Search over pressure for a target volume per atom of SiC (zinc blende)

Target: a volume per atom of 10.37 Å³ (within 0.02 Å³) for SiC (zinc blende). The pressure is varied and each setting is calculated with PBE in the unnamed code. The answer is limited to the computed settings, which are -1, 0, 0.3, 0.7, 1.5, 3, 5 and 7.5 GPa.

At 5 GPa, the starting point, the result is 10.27 Å³. The last result is too low. As pressure lowers the volume per atom, the next candidate is 3 GPa, whose run gives 10.36 Å³. This satisfies the tolerance. No more settings are tried.